**Search over biaxial strain in its plane for a target minimum direct gap of PtSeS (single layer)**

This search looks for the biaxial strain in its plane that gives PtSeS (single layer) a minimum direct gap of 1.314 eV ± 0.010 eV. The runs are made with GFN1-xTB in tblite. The available settings are limited to 0, +1, +2 and +3 %.

The search starts at 0 %. The result is 1.378 eV. At the extreme setting of the first run, the value is too high. This leaves settings on one side only. The search moves to +1 %. It gives 1.319 eV. The result is close enough to the target. No further runs are needed.